Calculations with PBEsol in Quantum ESPRESSO are used to determine the strain along [100] under uniaxial stress at which the isotopically pure lattice thermal conductivity at 300 K of Al2BP3 (I-4m2) equals 45.35 W/(m K), within 0.10 W/(m K). Calculations are available only at the following settings: -1, -0.5, 0, +0.5 and +1 %.

A first calculation at 0 % gives 44.89 W/(m K). Too low so far. The direction cannot be inferred from a single run, so the next run is at -0.5 %, with a result of 44.95 W/(m K). The result approached the target without reaching it. The next run, at -1 %, continues in that direction and gives 45.32 W/(m K). The result agrees with the target of 45.35 W/(m K) within the tolerance, so no further runs were made.